Using LDA in VASP, we look for a crystal with a maximum zone-centre phonon frequency without LO shift of 433.44 cm⁻¹, within 20.00 cm⁻¹, among 16 crystals of three elements. The candidates are calculated one by one. For every candidate, the mean atomic mass is known in advance. Here are the values:

```
candidate         structure  mean atomic mass (u)
Sn4SeS7                 R3m                  64.9
BaSnO3     cubic perovskite                  60.8
MgSiAs2               I-42d                  50.6
Ga4AsP3                Amm2                  55.8
BaSn2Bi2              P-3m1                 158.5
SiPbC2                 P3m1                  64.8
Cd2AsBr                 R3m                  94.9
PbZrO3     cubic perovskite                  69.3
CsRe2P2              I4/mmm                 113.5
InB3N4                P-43m                  25.4
ZnHgO2                  R3m                  74.5
NaLaO2                 R-3m                  48.5
Mn2AuPd             Heusler                 103.3
Li2MgTl             Heusler                  60.6
Ga4SbP3                Amm2                  61.7
CsPbF3     cubic perovskite                  79.4
```

We pick candidates with one trend in mind. In earlier results for crystals of three elements, a higher mean atomic mass mostly came with a lower maximum zone-centre phonon frequency without LO shift. The first candidate is CsPbF3, and its maximum zone-centre phonon frequency without LO shift comes out as 218.75 cm⁻¹. We need a higher result, which points to a lower mean atomic mass. MgSiAs2, with 50.6 u, gives 393.27 cm⁻¹. A linear estimate gives a mean atomic mass of about 44.0 u for the target. The nearest remaining candidate is NaLaO2 (48.5 u), which gives 424.51 cm⁻¹. That is close enough to the target of 433.44 cm⁻¹, so the search ends with this crystal after three runs.